## C4S3Cl4 (P-1): the pressure that gives the wanted band gap

For C4S3Cl4 (P-1), the pressure giving a band gap of 3.012 eV (within 0.030 eV) is determined by a series of GLLB-SC runs in GPAW. The crystal structures had been relaxed beforehand with r2SCAN+D3(BJ). Calculations are available for 0, 1.5, 3 and 4.5 GPa only.

A first run at 0 GPa gives 3.301 eV. Since the value at the extreme setting was already too high, the search is limited to the settings on one side. 1.5 GPa is tried next and gives 3.030 eV. This is within the tolerance, and the search is ended.